Tuning the volume per atom of MoSe2 (P6_3/mmc) by biaxial strain in the (0001) plane

Calculations with r2SCAN+D3(BJ) in the unnamed plane-wave code determine the biaxial strain in the (0001) plane at which the volume per atom of MoSe2 (P6_3/mmc) comes to 20.690 Å³, within 0.050 Å³. Runs are available only at -1.5, -0.75, 0, +0.75 and +1.5 %.

The first run, at 0 %, gives 20.469 Å³.

It is known that stretching a crystal usually gives it more volume. The value so far being too low, +1.5 % was chosen next and gave 20.954 Å³.

A straight line through the last two runs reaches the target at about +0.68 %. The nearest available setting, +0.75 %, gives 20.712 Å³.

The value is close enough to the target, so no further run is needed. The search took three runs.